This part of the report searches for the share of Al replaced by Ga that gives AlN (rock salt) a density of 4.105 g/cm³, within 0.200 g/cm³, based on calculations with PBEsol in ABINIT. Only the settings 0, 25, 50, 75 and 100 % were available for the runs.

The first run, at 100 %, gives 7.389 g/cm³. Run one used an end setting and came out too high. That leaves settings on one side only. Next is 50 %, which gives 5.837 g/cm³.

Because the last step was in the right direction but too small, 25 % was tried next, further along, and it gives 5.001 g/cm³. The previous step went the right way without getting far enough, and so the next run at 0 %, further on, gives 4.117 g/cm³. This is close enough to the target of 4.105 g/cm³, so the search ended after four runs.